Selecting among crystals that contain antimony by density

Task: find which of 10 crystals that contain antimony has a density of 5.2 g/cm³, within 0.1 g/cm³. Density is calculated one candidate at a time with PET-MAD-S 1.6+D3(BJ) in UPET 0.3.1.

Each candidate's mean atomic mass is known in advance:

```
candidate          mean atomic mass (u)
Bi3SbTe3SeS2 (Cm)                 127.5
SbSeI (Pnma)                      109.2
Ga2InSb3 (Imm2)                   103.3
BiSbTe2Se (Cm)                    133.0
SnPbSb2 (R3m)                     142.4
B4SbP3 (P-43m)                     32.2
Ga3SbAsP (Imm2)                    72.8
Sb4Te2SeS3 (Pm)                    91.7
BiSbSe3 (R3m)                     113.5
In6SbAsP4 (Pm)                     84.1
```

Earlier results for crystals that contain antimony mostly pair a higher mean atomic mass with a higher density. The next candidate is chosen on that basis.

The first candidate is SbSeI, with a density of 5.7 g/cm³. The result is above target. Next is Sb4Te2SeS3, with a lower mean atomic mass of 91.7 u, giving 5.5 g/cm³. Linear estimate: mean atomic mass near 65.5 u. The nearest remaining candidate, Ga3SbAsP at 72.8 u, gives 5.2 g/cm³. With this result inside the tolerance, this crystal is the answer. The search ends.